### Screening crystals that contain indium by shear modulus

This entry searches 8 crystals that contain indium for one whose shear modulus is 22.68 GPa to within 2.00 GPa. Candidates are calculated one after another with PET-OMat-S, using UPET.

The following table gives, for each candidate, the mean nearest-neighbour distance obtained in earlier calculations.

| candidate | mean nearest-neighbour distance (Å) |
|---|---|
| GaInSb2 (C222) | 2.949 |
| Ga2InAsP2 (I-4m2) | 2.452 |
| AlGa3In2Sb6 (Cm) | 2.723 |
| Al4In (I4/mmm) | 2.876 |
| Ga3InSbAs3 (Amm2) | 2.567 |
| InAlSb2 (P-4m2) | 2.753 |
| Y3Sc2InN6 (P2/m) | 2.332 |
| GaInN2 (P3m1) | 2.029 |

Within crystals that contain indium, previous results suggest that a larger mean nearest-neighbour distance usually comes with a lower shear modulus, so the mean nearest-neighbour distance serves as a guide.

The first candidate is Al4In, with a calculated shear modulus of 15.30 GPa.

To bring the result up, a crystal with a smaller mean nearest-neighbour distance is needed, and InAlSb2, with a mean nearest-neighbour distance of 2.753 Å, gives 22.35 GPa.

The value is close enough to the target of 22.68 GPa, so the search ends with this crystal.